Finding the thickness of a film with (11-20) faces that gives LiGaSe2 (R3m) a chosen band gap

The question was at which thickness of a film with (11-20) faces the band gap of LiGaSe2 (R3m) reached 1.0 eV, within 0.1 eV. We answered it with PBE calculations in VASP. We could run the calculations at 4.1, 8.1, 12.2 and 16.2 Å and at no other settings.

The first run was at 4.1 Å. It gave 2.6 eV. The first run sat at the edge of the available settings, and its value came out too high. That left one side to search. 12.2 Å came next and gave 0.9 eV. That met the tolerance. The search was over after two runs.